To find the strain along [111] under uniaxial stress that gives Cd2Os2O7 (Fd-3m) a density of 9.18 g/cm³ (within 0.01 g/cm³), I ran UPET 0.3.1 with PET-OMAD-S at several settings. The calculations can only be done at -3, -2, -1 and 0 %, so those are the values to pick from.

First I tried 0 %. The result was 9.10 g/cm³. The value is too low. From physics, stretching a crystal usually lowers its density. So the next run uses -1 %. The result is 9.14 g/cm³. A linear estimate from the last two runs puts the target near -2.0 %. I used -2 %, the closest setting available. The result was 9.18 g/cm³. This lies within the tolerance of the target. The search took three runs.